**Setting the strain along [110] under uniaxial stress for a target volume per atom in Au (fcc)**

For Au (fcc), the goal is a volume per atom of 16.813 Å³, with a tolerance of 0.010 Å³. The setting to vary is the strain along [110] under uniaxial stress, and each run is an LDA calculation in GPAW 26.7.0. The available runs cover -2.4, -1.2, 0, +1.2 and +2.4 % and nothing in between.

The search opens at -1.2 %, where the result is 16.844 Å³.

So far the result is too high, and stretching a crystal usually gives it more volume. That points the search toward -2.4 %, where the value becomes 16.793 Å³.

The result for -2.4 % and the result for -1.2 % lie on either side of 16.813 Å³, and these two settings are neighbours, so nothing in between is available. Neither value is within the tolerance. The closest is 16.793 Å³, obtained with -2.4 %, and a straight line between the two results reaches the target at about -1.9 %.